### Determination of the pressure at which SiGePb2C4 (P3m1) attains a specified minimum direct gap

For SiGePb2C4 (P3m1), the pressure is to be found at which the minimum direct gap equals 0.60 eV within 0.02 eV. Runs are made with PBE in VASP 6.6.1. Only the settings 0, 5, 10 and 15 GPa can be used for runs.

A first calculation is made at 0 GPa, with the result 0.30 eV.

At the outermost setting used in the first run, the value came out too low, which leaves only the settings on one side. Of these, 5 GPa is taken next and gives 0.47 eV.

From a straight line through the two latest points, the target is expected at about 8.8 GPa. A run at 10 GPa, the nearest possible setting, gives 0.61 eV.

The tolerance is met, and no further runs are needed. In all, three runs were made.